For Na2Ti3Cl8 (R-3m), the pressure is varied until the lattice parameter a is within 0.0200 Å of 7.0943 Å. The runs use PBE in VASP. Only the following settings can be computed: 0, 1, 2 and 4 GPa.

The search begins at 4 GPa, which gives 6.9743 Å.

The next run uses 2 GPa and gives 7.1049 Å. It was chosen because the value so far is too low and pressure usually shortens the lattice parameters.

The result lies close enough to the target of 7.0943 Å, so no further run is needed.